### Screening crystals that contain ruthenium for a target formation energy

The goal is a formation energy of −0.560 eV/atom, within 0.090 eV/atom, among 13 crystals that contain ruthenium. The candidates are calculated one by one with SevenNet-l3i5 in SevenNet 0.13.0. Earlier calculations already give the mean nearest-neighbour distance of each candidate, as listed in the table below.

| candidate | mean nearest-neighbour distance (Å) |
|---|---|
| NaRu3Si2 (P6/mmm) | 2.552 |
| Rh2Ru3 (C2/m) | 2.654 |
| ZnCoRuGe (F-43m) | 2.561 |
| Sr2NbRuO6 (I4/m) | 2.144 |
| Ba2RuO4 (I4/mmm) | 2.241 |
| Sr2ZrRuO6 (Amm2) | 2.177 |
| FeRu5Sn6 (C2/m) | 2.654 |
| Co2Ni2RuSi10 (R-3m) | 2.306 |
| KLaRu2O6 (P4/mmm) | 2.137 |
| KLaRu2Se6 (P4/mmm) | 2.644 |
| Al4CoNiRu2 (I4/mmm) | 2.550 |
| FeCo6RuSi8 (R3) | 2.323 |
| RuSiGe (half-Heusler) | 2.510 |

The choice is guided by a pattern seen in earlier results for crystals that contain ruthenium: a larger mean nearest-neighbour distance mostly comes with a higher formation energy.

The first candidate is KLaRu2O6, and its formation energy comes out as −1.681 eV/atom. Below target. The next choice is FeCo6RuSi8, with a larger mean nearest-neighbour distance of 2.323 Å. Its result is −0.595 eV/atom. With this result the search is complete, as this crystal is the one we set out to find.